The question here is at which share of Ni replaced by Cu the volume per atom of In2NiAgAu (P3m1) reaches 19.24 Å³, to within 0.03 Å³. We answer it with r2SCAN calculations in GPAW 26.7.0. The available settings are 0, 33.3, 66.7 and 100 %. Any answer therefore has to be one of these values.

At 0 %, the starting point, the calculation yields 19.04 Å³. We started at the edge of the range of settings. That result was too low, which left only the settings on one side as candidates. Of these, 33.3 % came next, with a result of 19.25 Å³. The value is within the tolerance, which completes the search after two runs. If we interpolate between the runs, the setting for exactly 19.24 Å³ comes out at about 31.7 %.